At which pressure does the lattice parameter a of SiGe8C7 (P3m1) reach 2.9212 Å, within 0.0010 Å? This section answers the question with rev-vdW-DF2 calculations in VASP. You may choose only among 0, 0.5, 1, 1.5 and 2 GPa, since no other settings can be run.

As a starting point, we take 2 GPa. The result is 2.9165 Å.

At this point the value is too low. It is known that pressure usually shortens the lattice parameters, so the search moves to 1.5 GPa. The result there is 2.9211 Å.

That is close enough to 2.9212 Å, and no further runs are needed.